Which of 10 crystals of space group Pmm2 has a shear modulus of 18 GPa, within 1 GPa? The shear modulus is calculated for one candidate at a time, with Stillinger-Weber in LAMMPS. The following table lists the candidates together with their volume per atom, taken from earlier calculations.

| candidate | volume per atom (Å³) |
|---|---|
| Zn6Te2SeS3 | 23.3 |
| Cd3TeSeS | 28.6 |
| Zn4Te3S | 26.1 |
| Zn2Hg2SeS3 | 23.1 |
| Hg4Te3S | 31.2 |
| Zn4Te2SeS | 24.9 |
| Hg4Te2SeS | 29.9 |
| Cd4Te2SeS | 29.9 |
| CdHgTeS | 29.1 |
| Hg4TeSeS2 | 27.8 |

For crystals of space group Pmm2, earlier results indicate that the shear modulus mostly falls as the volume per atom rises. Candidates were therefore chosen on this basis.

1. The search begins with Hg4Te3S, which gives 15 GPa.
2. Since the value is too low, a candidate with a smaller volume per atom is chosen. Hg4Te2SeS (29.9 Å³) gives 16 GPa.
3. A straight line through the last two results puts the target at a volume per atom of about 27.3 Å³. Of the remaining candidates, Hg4TeSeS2 comes closest (27.8 Å³), and it gives 19 GPa.

The target of 18 GPa is matched within the tolerance by this crystal, and the search was closed after three runs.